## Search over number of layers for a target band gap of WSe2 (P6_3/mmc)

This search looks for the number of layers at which WSe2 (P6_3/mmc) reaches a band gap of 1.9 eV, within 0.1 eV. I ran the calculations with HSE06@PBE in GPAW 26.7.0. The crystal structures were relaxed beforehand with rev-vdW-DF2. I can only run calculations at the following settings: 1, 2, 3 and 5 layers.

Starting point: 5 layers, result 1.5 eV.

Because the first result was too low at the extreme setting, only one side of the range is left to search. I took 2 layers next and obtained 1.9 eV. The result lies within the tolerance of the target, so no further runs are needed.